A screen of point defects in crystals that contain sulfur for a chosen change in volume per atom

We search 15 point defects in crystals that contain sulfur for one with a change in volume per atom of 1.5 %, within 0.2 %, computing candidates one by one with PBE+D3(BJ) in GPAW. The table below lists the distance to the site's neighbours for each candidate, as known from earlier calculations.

| candidate | crystal structure | defect | mean distance to neighbours (Å) |
|---|---|---|---|
| Sn3Se4S2 | P3m1 | Sb-doped, cell of 36 atoms | 2.7513 |
| ZrSnSe2S2 | P2/m | 25% P | 2.6060 |
| SnSeS | P-3m1 | 12.5% Ta, −0.8% biaxial strain in the (0001) plane | 2.5467 |
| TiNbSn2S8 | P3m1 | In-doped, cell of 36 atoms | 2.5776 |
| GeSeS | P3m1 | Sb-doped, cell of 27 atoms | 2.6234 |
| WMo3SeS7 | P3m1 | 11.1% Re | 2.3845 |
| In2SeS | P-6m2 | Bi-doped, cell of 32 atoms | 2.9205 |
| ZrHfSe2S2 | P3m1 | As-doped, cell of 24 atoms | 2.6675 |
| WS2 | P6_3/mmc | Bi-doped, cell of 24 atoms | 2.8702 |
| TiSnSe2S2 | P3m1 | Bi-doped, cell of 24 atoms | 2.6929 |
| GaInSeS | P3m1 | Pb-doped, cell of 32 atoms | 2.7186 |
| SbSBr | Pnma | Se-doped, cell of 24 atoms | 2.7226 |
| Hf5Se2S8 | P-3m1 | I-doped, cell of 45 atoms | 2.9478 |
| Hf2TiS6 | C2/m | Bi-doped, cell of 36 atoms | 2.7374 |
| ZrHf2Se3S3 | P3m1 | V-doped, cell of 36 atoms | 2.4946 |

Among point defects in crystals that contain sulfur, a larger distance to the site's neighbours has mostly gone with a larger change in volume per atom in earlier results, and the search uses this as a guide. The first candidate is In-doped TiNbSn2S8, with a change in volume per atom of -0.5 %. Since the result falls short, the next pick has a larger distance to the site's neighbours: Pb-doped GaInSeS at 2.7186 Å, yielding 2.6 %. The linear estimate from the last two results is a distance to the site's neighbours of about 2.6686 Å. As-doped ZrHfSe2S2, with 2.6675 Å, is nearest among those left and gives -0.9 %. A straight line through the last two results puts the target at a distance to the site's neighbours of about 2.7025 Å. Of the candidates left, Bi-doped TiSnSe2S2 comes nearest with 2.6929 Å, and it gives 1.4 %. With this result, the crystal that was looked for is found after four runs.